This memo sets out a search for the strain along [001] under uniaxial stress giving Nb5Ga13 (Cmmm) a volume per atom of 16.23 Å³ within 0.01 Å³, using PBE calculations in GPAW. Only the settings -3, -2, -1 and 0 % are available for calculation.

A first calculation at 0 % yields 16.28 Å³. The result stands too high, and stretching a crystal usually gives it more volume. On that basis -1 % is chosen next and gives 16.23 Å³. That lies within tolerance, and no further runs are needed.